Tuning the uniaxial stress of TaAl2Co (Fmmm) by strain along [010] under uniaxial stress

The search concerns TaAl2Co (Fmmm) and asks which strain along [010] under uniaxial stress brings its uniaxial stress to −4.21 GPa, within 0.40 GPa. The answer is obtained from PBEsol calculations in VASP 6.6.1. Calculations are available only at -1.6, -0.8, +0.8 and +1.6 %.

Initially, a run is made at −0.8 %. It returns −1.89 GPa. The value obtained so far is too high. Since more stretching needs more tensile stress, the next setting is −1.6 %, which gives −3.96 GPa. With this result inside the tolerance, the search is complete after two runs.